The question was at which biaxial strain in the (001) plane the mean nearest-neighbour distance of RbAuSe (Cmcm) came to 2.7801 Å, within 0.0020 Å. This was answered by PBEsol calculations in Quantum ESPRESSO. We could run the calculations at -2, -1, 0, +1 and +2 %, and at no other settings.

The first run, at -2 %, gave 2.7362 Å. Result too low. Because stretching a crystal usually moves its atoms apart, the search moved to 0 %, which returned 2.7587 Å. A linear estimate placed the target at about +1.9 %. The run was made at +2 % instead, as the nearest possible setting, and gave 2.7797 Å. The search ended here, since the result was inside the tolerance. Total: three runs.